**Finding the strain along [110] under uniaxial stress that gives Pt2Si (I4/mmm) a set density of states near the Fermi level**

Find, with LDA in FLEUR, the strain along [110] under uniaxial stress that gives Pt2Si (I4/mmm) a density of states near the Fermi level of 0.268 states/eV per atom within 0.005 states/eV per atom. The geometries come from an earlier relaxation with r2SCAN. The available settings are -2, -1, 0, +1 and +2 %, and no others.

The first run, at +2 %, gives 0.331 states/eV per atom. Since the first run, at an end setting, already gave a value that is too high, only one side is left. Next: +1 %, giving 0.268 states/eV per atom. The target of 0.268 states/eV per atom is met within the tolerance, and the search stops here.